In this example we want to find the biaxial strain in the (001) plane at which the density of Nb4N3 (I4/mmm) comes to 8.03 g/cm³, within 0.02 g/cm³. We answer this with calculations using SevenNet-0 in SevenNet 0.13.0. Only 0, +1, +2 and +3 % are available as settings for the runs, and any answer must be chosen from among them.

We begin with a first run at +3 %, which gives 7.73 g/cm³. Since the result so far is too low and since stretching a crystal usually lowers its density, the sensible next step is +2 %. Running it gives 7.83 g/cm³. Using a straight line through the last two points, we estimate that the target lies at about 0.0 %. The run at 0 %, the nearest available setting, yields 8.04 g/cm³. That result is close enough to the target, 8.03 g/cm³, and the search ends after three runs.